## Selection of films with (10-10) faces by electron affinity

The question addressed here is which of 8 films with (10-10) faces has an electron affinity of 4.26 eV, within 0.07 eV. The electron affinity is calculated for one candidate at a time with RPBE in SIESTA. The atomic positions and cell shapes were taken from earlier relaxations carried out with PBE.

Earlier calculations provide the band gap of each candidate, as listed in the following table.

| candidate | crystal structure | film | band gap (eV) |
|---|---|---|---|
| Mg3Cd3Te2SeS3(10-10) | P31m | 13.0 Å | 2.04 |
| BP(10-10) | wurtzite | 11.1 Å | 0.65 |
| MgCdSe2(10-10) | P6_3mc | 11.2 Å | 1.39 |
| BN(10-10) | wurtzite | 13.3 Å | 3.89 |
| GaAs(10-10) | wurtzite | 10.6 Å | 1.08 |
| InN(10-10) | wurtzite | 12.4 Å | 0.35 |
| Ca2PbF6(10-10) | P-3m1 | 7.0 Å | 4.80 |
| TlBiTe2(10-10) | R-3m | 6.6 Å | 0.15 |

The choice of candidates rests on earlier findings for films with (10-10) faces, according to which their band gaps and electron affinities mostly vary in opposite directions. The first candidate is Ca2PbF6(10-10), and its electron affinity comes out at 1.77 eV. Since the value falls short of the target, the search turns to a crystal with a smaller band gap, namely InN(10-10) (0.35 eV). The result is 4.54 eV. A linear estimate from the last two results puts the target near a band gap of 0.80 eV. Of the candidates still available, BP(10-10), at 0.65 eV, is closest, and its calculation yields 4.30 eV. The result matches the target of 4.26 eV, so this crystal is the one sought, found after three runs.